Aim of this experiment: find, among 12 crystals that contain boron, one with a maximum zone-centre phonon frequency without LO shift of 1041.0 cm⁻¹ (tolerance 20.0 cm⁻¹). Method: r2SCAN+D3(BJ) in the unnamed code, one candidate after the other. Earlier calculations already give the mean nearest-neighbour distance for every candidate. These values are collected in the following table.

| candidate | structure | mean nearest-neighbour distance (Å) |
|---|---|---|
| CuBSe2 | I-42d | 2.152 |
| CuBC4N4 | P-43m | 1.271 |
| AlBSbN | P-6m2 | 1.991 |
| AuBS2 | I-42d | 2.082 |
| BSbO4 | I4_1/amd | 1.570 |
| AlBAsN | P-6m2 | 1.868 |
| TaBO4 | I4_1/amd | 1.561 |
| CuBS2 | I-42d | 2.018 |
| GaBAsN | P-6m2 | 1.888 |
| BP | wurtzite | 1.951 |
| InBAsN | P-6m2 | 2.003 |
| BAs | zinc blende | 2.063 |

Previous results for crystals that contain boron suggest a rule we can use here: a larger mean nearest-neighbour distance mostly comes with a lower maximum zone-centre phonon frequency without LO shift. We pick candidates accordingly.

We start with BP and obtain a maximum zone-centre phonon frequency without LO shift of 825.1 cm⁻¹.

That is too low, so a crystal with a smaller mean nearest-neighbour distance is next: AlBAsN, with a mean nearest-neighbour distance of 1.868 Å. It gives 973.8 cm⁻¹.

Too low. The next candidate should have a smaller mean nearest-neighbour distance, so we take TaBO4, whose mean nearest-neighbour distance is 1.561 Å. Result: 1011.5 cm⁻¹.

A straight line through the two latest points gives a mean nearest-neighbour distance of about 1.321 Å. The nearest candidate left is CuBC4N4 (1.271 Å), which gives 2320.8 cm⁻¹.

At this point the protocol stops. The rule we followed, together with the results collected so far, places the mean nearest-neighbour distance of the wanted crystal between 1.271 Å and 1.561 Å. No candidate that remains untried has a mean nearest-neighbour distance in that interval. The nearest value we obtained was 1011.5 cm⁻¹, for TaBO4.